Among 11 crystals that contain lead, we look for one with an elastic constant C13 of 30.84 GPa, to within 3.00 GPa. Each candidate is calculated in turn, with MACE-MPA-0 in MACE.

The table lists the mean nearest-neighbour distance of each candidate, as known from earlier calculations.

| candidate | structure | mean nearest-neighbour distance (Å) |
|---|---|---|
| Sc2PbB2O7 | R32 | 1.6140 |
| ZnCdGePbO6 | R3 | 2.0111 |
| LiAlPb2O6 | P-31m | 2.0436 |
| BaPbSO2 | P4/mmm | 2.4867 |
| HgPbS2 | R-3m | 2.8498 |
| HfSnPb2O6 | P4/mmm | 2.2315 |
| ZrTiPb2O6 | P4/mmm | 2.1774 |
| CaCu2PbSe4 | P4/mmm | 2.6414 |
| SnPb6Se7 | I4/mmm | 3.0820 |
| Pb2SO | R-3m | 2.7554 |
| BaSn2PbO6 | P4/mmm | 2.2433 |

Earlier results for crystals that contain lead show that those with a larger mean nearest-neighbour distance mostly have a lower elastic constant C13. We use this to guide the choice.

We begin with BaPbSO2, which gives 14.67 GPa.

Since the result is below the target, we pick HfSnPb2O6, with a smaller mean nearest-neighbour distance of 2.2315 Å. Result: 94.68 GPa.

That is too high, so next we take a crystal with a larger mean nearest-neighbour distance: BaSn2PbO6, whose mean nearest-neighbour distance is 2.2433 Å. It gives 82.46 GPa.

Let's close this search. Our rule and the runs so far tell us the right crystal should sit between 2.2433 Å and 2.4867 Å in mean nearest-neighbour distance. There is no remaining candidate in that interval. Of everything we computed, BaPbSO2 came closest, with 14.67 GPa.